# Finding the biaxial strain in the (010) plane that gives SiGeO4 (C2) the volume per atom I want

Which biaxial strain in the (010) plane brings the volume per atom of SiGeO4 (C2) to 16.7 Å³, within 0.1 Å³, can be answered with PBE calculations in VASP 6.6.1, and that is what was done here. We can run the calculation at 0, +1, +2 and +3 % and at no other setting.

A first calculation at 0 % comes out at 16.3 Å³. At this point the result is too low. We know that stretching a crystal usually gives it more volume, so the search moves to +1 %, and that run gives 16.6 Å³. This is close enough to 16.7 Å³: +1 % gives 16.6 Å³, found in two runs.